## Screening silver-doped crystals that contain nitrogen by change in volume per atom

Using r2SCAN in the unnamed plane-wave code, we work through 13 silver-doped crystals that contain nitrogen, one at a time, in search of a change in volume per atom of 1.675 % within 0.100 %. For each candidate, the distance to the site's neighbours is already known from earlier calculations:

| candidate | crystal structure | defect | mean distance to neighbours (Å) |
|---|---|---|---|
| InN | zinc blende | Ag-doped, cell of 32 atoms | 2.235 |
| HfN | rock salt | Ag-doped, cell of 54 atoms | 2.399 |
| Cu3N | ReO3 type | Ag-doped, cell of 32 atoms | 2.064 |
| Mg2InSbN4 | Pmn2_1 | Ag-doped, cell of 64 atoms | 2.255 |
| CuBC4N4 | P-43m | Ag-doped, cell of 40 atoms | 2.216 |
| ZnGeN2 | Pna2_1 | Ag-doped, cell of 32 atoms | 2.221 |
| NbN | WC type | Ag-doped, cell of 54 atoms | 2.392 |
| WN | WC type | Ag-doped, cell of 36 atoms | 2.360 |
| MgCN2 | R-3m | Ag-doped, cell of 64 atoms | 2.362 |
| ZnSiN2 | Pna2_1 | Ag-doped, cell of 32 atoms | 2.221 |
| Si3N4 | P6_3/m | Ag-doped, cell of 42 atoms | 2.032 |
| GaN | zinc blende | Ag-doped, cell of 32 atoms | 2.178 |
| Mg2PN3 | Cmc2_1 | Ag-doped, cell of 48 atoms | 2.262 |

Among silver-doped crystals that contain nitrogen, a larger distance to the site's neighbours mostly goes with a smaller change in volume per atom, according to earlier results. The search uses this to pick the next candidate.

We calculate Ag-doped Mg2PN3 first and obtain 0.951 %.

The result is too low. A smaller distance to the site's neighbours points to Ag-doped GaN, with 2.178 Å, and the calculation gives 1.978 %.

A linear estimate from the last two results places the target near a distance to the site's neighbours of 2.203 Å. The nearest remaining candidate is Ag-doped CuBC4N4 (2.216 Å), which yields 4.653 %.

The result for Ag-doped CuBC4N4 moves away from the target, against the rule of thumb, so the distance to the site's neighbours does not decide the matter on its own. To bring the result down, we take a crystal with a larger distance to the site's neighbours, namely Ag-doped Mg2InSbN4 at 2.255 Å. Its result is 0.732 %.

From a linear estimate through the last two results, the target lies at a distance to the site's neighbours of about 2.246 Å. The closest remaining crystal, Ag-doped InN (2.235 Å), gives 0.185 %.

The result for Ag-doped InN goes against the rule of thumb and away from the target, showing that the distance to the site's neighbours does not settle the question alone. We continue with Ag-doped ZnGeN2, whose distance to the site's neighbours is smaller at 2.221 Å, because the last result is too low. This yields 1.741 %.

This crystal meets the target of 1.675 %, and the search stops.